Density of Co4Si3Ge (R3) as a function of pressure: locating a target value

The question addressed here is which pressure gives Co4Si3Ge (R3) a density of 7.65 g/cm³, to within 0.01 g/cm³. Runs are carried out with PET-OMAD-S in UPET 0.3.1. Runs may be carried out at 0, 1.5, 3 and 4.5 GPa, and at no other settings.

A first calculation at 0 GPa returns 7.50 g/cm³. The value so far is too low. Since pressure raises the density, the next setting lies on the side this indicates, and 3 GPa gives 7.60 g/cm³. On a linear estimate from the two most recent runs, the target lies near 4.5 GPa. A run at 4.5 GPa, the nearest available setting, gives 7.65 g/cm³. This falls within tolerance, so the search is complete after three runs.